**Finding the biaxial strain in the (001) plane that gives TaMo (Cmmm) a target volume per atom**

This section searches for the biaxial strain in the (001) plane at which TaMo (Cmmm) has a volume per atom of 17.087 Å³, within 0.020 Å³. The runs use MACE-MPA-0 in MACE. At present, the runs are limited to -0.8, 0, +0.8 and +1.6 %.

A first calculation at 0 % yields 16.809 Å³. So far the result is too low, and stretching a crystal usually gives it more volume. This points to +0.8 % as the next setting. It gives 16.941 Å³. Following a straight line through the last two points, the target should be reached near +1.68 %. At +1.6 %, the closest available setting, the result is 17.077 Å³. With the target of 17.087 Å³ met within the tolerance, the search ends.